### Finding the biaxial strain in the (0001) plane for a set mean nearest-neighbour distance in Ti4CdSnC2 (P-6m2)

Runs with PET-OMAD-S in UPET 0.3.1 determine the biaxial strain in the (0001) plane at which Ti4CdSnC2 (P-6m2) has a mean nearest-neighbour distance of 2.3445 Å, within 0.0010 Å. Runs are possible at -1.2, 0, +1.2 and +2.4 % only.

At 0 %, the first calculation gives 2.3256 Å. So far the result is too low, and stretching a crystal usually moves its atoms apart. The next run therefore uses +1.2 % and yields 2.3342 Å. A straight line through the two latest results meets the target near +2.6 %. The closest available setting is +2.4 %, which gives 2.3439 Å. This meets the target of 2.3445 Å within the tolerance, so no further run follows.